**Selecting among crystals that contain gallium by effective hole mass**

The task is to find, among 13 crystals that contain gallium, a crystal with an effective hole mass of 0.32 mₑ. The tolerance is 0.04 mₑ. The calculations use PBEsol in Quantum ESPRESSO, one candidate at a time. We already have the band gap of each candidate from earlier calculations. The values are as follows.

```
candidate          band gap (eV)
YGa2N3 (P3m1)              1.314
Ga6P5N (P31m)              0.637
GaAuO3 (Cc)                1.282
Ga3InN4 (Pm)               0.954
Y2AlGaO6 (R-3)             4.980
Al2Ga2AsP3 (Amm2)          1.214
Y2AlGaN4 (Cm)              1.314
ScGa5N6 (R3)               2.206
AlGa4As3P2 (R3m)           0.870
BaHfGa2O6 (I-42m)          2.705
Al4GaP4N (Imm2)            0.454
YSc2GaN4 (P2/m)            0.414
Li2AlGaO4 (P-3m1)          3.156
```

Earlier results for crystals that contain gallium help here. In them, band gap and effective hole mass mostly increase together. The choice of candidate follows from this.

First, BaHfGa2O6 is calculated. Its effective hole mass is 1.02 mₑ.

This result is too high. A crystal with a smaller band gap is tried next. That is YGa2N3, with a band gap of 1.314 eV. It gives 1.03 mₑ.

YGa2N3 did not bring the value closer to the target. The rule of thumb fails in this case. So the band gap does not settle everything. We go on with the search. Since the result is too high, the next candidate has a smaller band gap. It is Al4GaP4N, whose band gap is 0.454 eV. The calculation gives 0.44 mₑ.

The result is too high. The search moves to a smaller band gap. The next candidate is YSc2GaN4, at 0.414 eV. It yields 0.32 mₑ.

The result lies within the tolerance. So this is the crystal sought.